We look for the biaxial strain in the (001) plane that brings the strain normal to the plane of NaInO (P4/mmm) to -0.53 %, allowing a deviation of 0.05 %. The runs are PET-OMAD-S calculations carried out in UPET. Calculations are available only at -2.4, -1.2, +1.2 and +2.4 %, so the answer has to be chosen from among these settings.

We begin at -2.4 % and obtain 0.56 %. As the value we have is too high, we use the fact that a crystal that is stretched in a plane usually gets thinner across it to decide where to go next. This points to +1.2 %, for which the calculation gives -0.28 %. Drawing a straight line through the last two results, we expect the target near +2.3 %. We therefore run at +2.4 %, the closest available setting, and obtain -0.51 %. The search is finished after three runs, since -0.51 % at +2.4 % meets the target of -0.53 %.